Which biaxial strain in the (001) plane gives ThAu (Cmcm) a volume per atom of 26.402 Å³, within 0.040 Å³, is the question here, and calculations with SevenNet-l3i5 in SevenNet settle it. We restrict the runs to -3, -1.5, 0, +1.5 and +3 %, and no intermediate settings are computed.

We begin at −3 % and obtain 26.028 Å³. The value so far is too low. Since stretching a crystal usually gives it more volume, the search moves to 0 %, which gives 26.381 Å³. This meets the target of 26.402 Å³ within the tolerance, so no further runs are needed.